Among 8 crystals of space group P3m1, we look for an elastic constant C11 of 49.98 GPa, within 4.00 GPa. The elastic constant C11 of each candidate is calculated in turn, with PET-OMat-S in UPET.

For each candidate, the volume per atom is known from previous calculations. We list these values first.

| candidate | volume per atom (Å³) |
|---|---|
| Ga3InP4 | 22.24 |
| Sr2PH | 29.93 |
| FeCo4Ni3 | 10.79 |
| ZnHgSe2 | 27.09 |
| MgCuTe2 | 29.74 |
| Si7Ge5 | 21.71 |
| VSnPbC | 21.36 |
| GeSn | 30.19 |

We can use what is known about crystals of space group P3m1. In earlier results, those with a larger volume per atom mostly had a lower elastic constant C11, and we choose the next candidate accordingly.

We start with Ga3InP4. Its elastic constant C11 is 125.70 GPa.

Since we are above the target, we move to a larger volume per atom. The candidate is ZnHgSe2 (27.09 Å³), and it gives 71.27 GPa.

Fitting a straight line through the last two points, we aim for a volume per atom of about 28.99 Å³. That leads us to MgCuTe2 (29.74 Å³), which gives 48.35 GPa.

That is within the tolerance, so this crystal is the one we wanted.